In this example, the question is at which biaxial strain in the (0001) plane the volume per atom of La2O3 (P6/mmm) reaches 22.668 Å³, within 0.070 Å³. To answer it, we run calculations with PBEsol in VASP 6.6.1. Before you choose, check which settings are available. The calculations exist only for -2, -1, 0, +1 and +2 %.

Our first try is at 0 %, and it gives 22.343 Å³. So far the value is too low. Since stretching a crystal usually gives it more volume, the next setting should lie on the side this points to, so we try +1 %. It gives 22.703 Å³. Here the result matches the target of 22.668 Å³ within the tolerance, and the search ends. For a finer answer, interpolation between the runs puts exactly 22.668 Å³ at roughly +0.90 %.